# Screening crystals that contain indium for a target minimum direct gap

I was looking for one among 8 crystals that contain indium with a minimum direct gap of 0.9 eV, to within 0.1 eV. Each candidate was calculated in turn in SIESTA using LDA. The structures were not relaxed in these runs, as that had already been done with rev-vdW-DF2. Each candidate's mean atomic mass was known in advance and is given here.

<table>
<tr><th>candidate</th><th>mean atomic mass (u)</th></tr>
<tr><td>InAlN2 (Pmma)</td><td>42.45</td></tr>
<tr><td>In2PCl (P-6m2)</td><td>74.02</td></tr>
<tr><td>In2Ge2O5 (P-3m1)</td><td>50.54</td></tr>
<tr><td>AlIn3B2N6 (Amm2)</td><td>39.76</td></tr>
<tr><td>InB2N3 (R-3c)</td><td>29.74</td></tr>
<tr><td>InB5N6 (Cm)</td><td>21.08</td></tr>
<tr><td>InB7N8 (Amm2)</td><td>18.91</td></tr>
<tr><td>InB7N8 (Cmm2)</td><td>18.91</td></tr>
</table>

I relied on a trend seen in earlier results for crystals that contain indium: a higher mean atomic mass mostly came with a smaller minimum direct gap.

The first candidate was InB5N6, and its minimum direct gap came out as 2.8 eV. Since the value was too high, I went for InAlN2, with a higher mean atomic mass of 42.45 u. It came out at 0.8 eV. With this crystal inside the tolerance, the search was complete after two runs.